The task is to find the share of Si replaced by Ge at which Si3SnO8 (C2) has a density of 3.803 g/cm³, to within 0.060 g/cm³. The calculations use PBEsol in the unnamed code. Only the following settings are available for runs: 0, 33.3, 66.7 and 100 %.

Starting at 33.3 %, we find 3.386 g/cm³. The first value lies below the target. To learn which way to move, we add a run at 66.7 %, giving 3.796 g/cm³. That is within the tolerance, and the search is complete.